The question here is at which share of Tl replaced by Zn the volume per atom of Tl (hcp) reaches 23.932 Å³, within 0.700 Å³, and we answer it with PBEsol calculations in VASP. The calculations can only be carried out at 0, 25, 50, 75 and 100 %, so the answer has to come from among these settings.

A first run at 50 % comes out at 22.521 Å³. This is too low, and a single run does not tell us which way to go, so a second run is made at 100 %. It gives 14.278 Å³.

That was the wrong direction. Going back to the other side, at 25 %, gives 25.890 Å³. We have to stop here without a match. The settings 25 % and 50 % sit next to each other, and their results bracket the target of 23.932 Å³, but both miss it by more than the tolerance allows. The better one is 50 %, at 22.521 Å³, and a straight line between them crosses the target near 40 %.